The goal here is to find, among 8 crystals of space group Pm, a crystal with an effective electron mass of 0.50 mₑ, within 0.01 mₑ. Each candidate is calculated separately with PBE+D4 in CP2K 2026.2. For the structure relaxation, PBEsol was used, which is not the method behind the values shown here.

We start from the band gap of each candidate, which earlier calculations have already provided:

<table>
<tr><th>candidate</th><th>band gap (eV)</th></tr>
<tr><td>AlGaIn6P8</td><td>0.80</td></tr>
<tr><td>Mg3Zn4CdO8</td><td>0.88</td></tr>
<tr><td>Al3InAs3P</td><td>1.14</td></tr>
<tr><td>Al5Ga2InSb2As6</td><td>0.60</td></tr>
<tr><td>MgZnCd2O4</td><td>0.54</td></tr>
<tr><td>Zn4TeSe2S</td><td>0.81</td></tr>
<tr><td>Al4Ga4SbAs7</td><td>0.42</td></tr>
<tr><td>KNaH2O2</td><td>2.94</td></tr>
</table>

Among crystals of space group Pm, earlier results suggest that the effective electron mass is mostly larger when the band gap is larger. The search makes use of this trend. A first calculation for Zn4TeSe2S gives 0.11 mₑ. Since the result is below the target, we look for a larger band gap. KNaH2O2, at 2.94 eV, gives 0.50 mₑ. With a result this close to 0.50 mₑ, this crystal is the answer, found after two runs.